The aim is to find the strain along [001] under uniaxial stress at which ZnCd2Te3 (Cm) has a transverse strain of -0.347 %, to within 0.030 %. Calculations were performed with BLYP+D3 using SIESTA. Results exist for the settings -1, -0.5, +0.5 and +1 % only. Intermediate settings were not computed.

At +0.5 %, the initial calculation yields -0.172 %.

As a crystal that is stretched in one direction usually shrinks across it, and the value obtained so far was too high, the search continued with +1 %. The result was -0.330 %. This is within the tolerance, and the search ends here.